# A search of crystals that contain lead for a prescribed effective hole mass

Among 9 crystals that contain lead, we seek a crystal whose effective hole mass equals 1.31 mₑ to within 0.03 mₑ. Candidates are calculated one after the other with optB88-vdW, using SIESTA 5.4.2. The geometries on which these values rest were obtained by relaxation with PBEsol. From earlier calculations, the minimum direct gap of the candidates is as follows.

```
candidate           minimum direct gap (eV)
ZrSn2PbO6 (Fm-3m)                      1.86
ZrTi2Pb3O9 (P4mm)                      2.13
ZrHf2Pb3O9 (P4mm)                      2.70
Ca2ZrPbO6 (Fm-3m)                      2.95
ScPb2SbO6 (P4/mmm)                     2.24
Sr2ZrPbO6 (Fm-3m)                      2.70
ZrSn2Pb3O9 (P4mm)                      2.36
CaTi3Pb2O9 (P4mm)                      2.66
CaZr3Pb2O9 (P4mm)                      3.18
```

Within crystals that contain lead, those with a larger minimum direct gap have in earlier results mostly shown a larger effective hole mass. The next candidate is chosen with this in mind.

CaTi3Pb2O9 is calculated first and gives 0.70 mₑ. The value lies below the target. Choosing a larger minimum direct gap, the next candidate is Ca2ZrPbO6 at 2.95 eV, giving 1.33 mₑ. The crystal thus meets the target of 1.31 mₑ, and no further candidate is examined.